Pressure as a means to set the mean nearest-neighbour distance of InTe (rock salt)

At which pressure does the mean nearest-neighbour distance of InTe (rock salt) reach 2.9711 Å, within 0.0050 Å? We answer this with PBEsol calculations in the unnamed plane-wave code. The accessible settings are restricted to 0, 2, 4, 6 and 8 GPa.

Starting at 0 GPa gives 3.0786 Å. The result so far is too high. Given that pressure usually brings the atoms closer together, 4 GPa is run next and yields 3.0090 Å. The linear estimate is about 6.2 GPa. Its nearest available setting, 6 GPa, returns 2.9820 Å. The direction is right, the step too small. At 8 GPa, further on, the result is 2.9578 Å. Settings 6 GPa and 8 GPa are neighbours whose results enclose the target of 2.9711 Å. Neither is within tolerance, so no setting qualifies. The closest result, 2.9820 Å, comes from 6 GPa. A linear estimate places the target at about 6.9 GPa.